Which of these 9 crystals of space group Pm-3m that contain oxygen has a shear modulus of 75.71 GPa, within 2.00 GPa? We calculate the shear modulus for one candidate at a time, using PET-OMAD-S in UPET.

The table below lists the mean nearest-neighbour distance for each candidate, taken from earlier calculations.

```
candidate  mean nearest-neighbour distance (Å)
Ba3CdO4                                 2.6792
Sr4SeO3                                 2.7493
BaSr3O4                                 2.6191
NbO                                     2.0966
MgZn3O4                                 2.1276
Ca3CdO4                                 2.3728
Ca4SeO3                                 2.5753
SrCa3O4                                 2.4354
Mg4SeO3                                 2.3260
```

Earlier results tell us something useful about crystals of space group Pm-3m that contain oxygen: when the mean nearest-neighbour distance is larger, the shear modulus is mostly lower. This guides which candidate we pick.

First we calculate Ca3CdO4 and get a shear modulus of 69.31 GPa. We are below the target, which points to a smaller mean nearest-neighbour distance. The next candidate is Mg4SeO3, with a mean nearest-neighbour distance of 2.3260 Å, and it gives 75.49 GPa. We have found our crystal, so the search is finished.